**Which of the crystals that contain phosphorus reaches the wanted effective hole mass**

Using VASP with rSCAN, the workflow calculates the effective hole mass of 12 crystals that contain phosphorus one by one until it finds a value of 0.09 mₑ, within 0.02 mₑ.

For each candidate, the band gap is known from previous calculations. The values are as follows.

```
candidate	band gap (eV)
Ag6SbPS6 (R3)	1.26
Al4As3P (Amm2)	1.63
AlGa2P3 (Imm2)	1.91
GaBP2 (P-4m2)	0.68
LiPF4 (P-43m)	3.60
In4AsP3 (Cm)	0.79
CdSnP2 (P-4m2)	0.30
GaInP2 (P-4m2)	1.34
Ga3As2P (P3m1)	1.25
AlP (zinc blende)	1.91
In3As2P (P3m1)	0.30
Ag6BiPS6 (R3)	1.31
```

For crystals that contain phosphorus, a larger band gap has mostly been found together with a larger effective hole mass in earlier results. The search uses this to decide which candidate to calculate next.

The first candidate is Ag6BiPS6, whose effective hole mass comes out as 0.64 mₑ. With the last result too high, In4AsP3 is chosen next for its smaller band gap of 0.79 eV. Its calculation gives 0.16 mₑ. Following a straight line through the previous two results, the target should lie at a band gap near 0.71 eV. Of the crystals not yet calculated, GaBP2 (0.68 eV) is closest, giving 0.24 mₑ. The result for GaBP2 moved away from the target, against the rule of thumb, which shows that band gap is not all that matters. The search continues. Since the result lies above the target, a crystal with a smaller band gap is taken next: CdSnP2, at 0.30 eV, which gives 0.10 mₑ. The result matches the target of 0.09 mₑ within the tolerance, so the search stops with this crystal.